Goal: find the biaxial strain in the (001) plane at which the Fermi velocity of Pt (fcc) reaches 4.321 ×10⁵ m/s, within 0.004 ×10⁵ m/s. Calculations with PBE in Elk answer this. The crystal structures had been relaxed with PBEsol before these calculations. Runs are possible only at -0.8, 0, +0.8 and +1.6 %.

Run one is at 0 % and gives 4.363 ×10⁵ m/s. Too high, with no direction known from one run. Second run at +0.8 %: 4.319 ×10⁵ m/s. The search ends with this run, as the result lies within the tolerance.